Which of 12 silver-doped crystals has a change in volume per atom of -0.534 %, within 0.070 %? The change in volume per atom is calculated for one candidate at a time with PET-OMat-S in UPET 0.3.1.

Earlier calculations give the distance to the site's neighbours of each candidate:

```
candidate   crystal structure                                                               defect  mean distance to neighbours (Å)
Mg3ZnTe4                P-43m                                           Ag-doped, cell of 32 atoms                           2.8074
Cu2Sb                  P4/nmm  Ag-doped, −1.5% biaxial strain in the (001) plane, cell of 24 atoms                           2.7782
In7Pt3                  Im-3m                                           Ag-doped, cell of 40 atoms                           2.8866
FePt3                  P4/mmm                                           Ag-doped, cell of 32 atoms                           2.7877
FeNi6Pt                P4/mmm                                           Ag-doped, cell of 32 atoms                           2.6009
LiZn3CdPt3              P-4m2                                           Ag-doped, cell of 32 atoms                           2.7974
Rb2Mg2BiSb               P4mm                                           Ag-doped, cell of 24 atoms                           3.0345
SrMg2Sb2                P-3m1                                           Ag-doped, cell of 30 atoms                           2.9326
Fe                        bcc                                           Ag-doped, cell of 32 atoms                           2.5583
NaLi7O4                 P-43m                                           Ag-doped, cell of 48 atoms                           2.3685
ZnCdTeSe                  R3m                                           Ag-doped, cell of 28 atoms                           2.7400
YPtSb            half-Heusler                                           Ag-doped, cell of 48 atoms                           2.9159
```

Among silver-doped crystals, a larger distance to the site's neighbours has mostly gone with a smaller change in volume per atom in earlier results, and the search uses this.

The search starts with Ag-doped FePt3, which yields 0.345 %. This is too high, so the next candidate has a larger distance to the site's neighbours: Ag-doped SrMg2Sb2, at 2.9326 Å. It gives -0.511 %. That matches the target of -0.534 %, and the search among the crystals stops here.